A wanted density among crystals that contain selenium

Task: among 10 crystals that contain selenium, find one with a density of 6.11 g/cm³, within 0.05 g/cm³. The density is calculated one candidate at a time with rev-vdW-DF2 in VASP 6.6.1.

Each candidate comes with a known mean atomic mass, as follows:

\begin{tabular}{lr}
\hline
candidate & mean atomic mass (u) \\
\hline
Mo4Se5S3 (Cm) & 72.90 \\
Ga2Se5 (C2/m) & 76.33 \\
GeSn4Se8S2 (P3m1) & 82.89 \\
Ga2TeSe2 (R-3m) & 85.00 \\
Ge8TeSe3S4 (Cm) & 67.11 \\
SiSe2 (P6\_3/mmc) & 62.01 \\
Bi2SeSCl2 (Pmc2\_1) & 99.98 \\
In8Se7S (Pm) & 93.96 \\
BeSe (zinc blende) & 43.99 \\
Bi2Sb2Te5Se (C2/m) & 137.85 \\
\hline
\end{tabular}

In earlier results on crystals that contain selenium, mean atomic masses and densities mostly rise together: a higher mean atomic mass, a higher density. That guides the choice.

1. Bi2Sb2Te5Se comes first, with a density of 6.95 g/cm³.
2. To bring the value down, the next candidate has a lower mean atomic mass: Bi2SeSCl2 (99.98 u). It returns 6.10 g/cm³.

This is the crystal that was looked for.